Tuning Pd (fcc) to a target mean nearest-neighbour distance by way of the biaxial strain in the (001) plane

This search looks for the biaxial strain in the (001) plane that brings the mean nearest-neighbour distance of Pd (fcc) to 2.727 Å, within 0.001 Å, using PBEsol in SIESTA. We can run at 0, +0.75, +1.5 and +2.25 %, nothing in between.

Starting at +2.25 %: 2.723 Å. First run at an end of the range: too low. Remaining settings all lie on one side, and +1.5 % is next, with 2.727 Å. This is within the tolerance, so the search ends.